A maximum zone-centre phonon frequency without LO shift of 204.47 cm⁻¹, within 20.00 cm⁻¹, is to be found among 10 crystals of two elements. Calculations with PET-MAD-S 1.6 in UPET 0.3.1 are carried out for one candidate at a time.

Values of the volume per atom are available from earlier calculations for all candidates and are summarised in the following table.

| candidate | structure | volume per atom (Å³) |
|---|---|---|
| InAg3 | Pmm2 | 18.50 |
| Al2Ge | CdI2 type | 16.72 |
| Sn3N4 | I-43d | 14.99 |
| YBi2 | Cmce | 30.47 |
| AlSb | zinc blende | 29.56 |
| V4Au5 | I4/mmm | 15.78 |
| TaW6 | C2/m | 16.19 |
| NbB2 | P6/mmm | 9.32 |
| Al3Cu | Cu3Au type | 14.51 |
| SrLa | R-3m | 42.47 |

Among crystals of two elements, earlier results indicate that the maximum zone-centre phonon frequency without LO shift is mostly lower where the volume per atom is larger. The candidates are selected with this in mind. A value of 134.70 cm⁻¹ results for YBi2, the first candidate. A crystal with a smaller volume per atom is needed because the last value is too low. The choice falls on InAg3 (volume per atom 18.50 Å³), which gives 157.31 cm⁻¹. The value is too low. The next candidate is therefore TaW6, whose volume per atom is smaller, at 16.19 Å³, and for which 194.87 cm⁻¹ is obtained. This crystal meets the target of 204.47 cm⁻¹ within the tolerance and is thus the one that was sought. The search required three runs.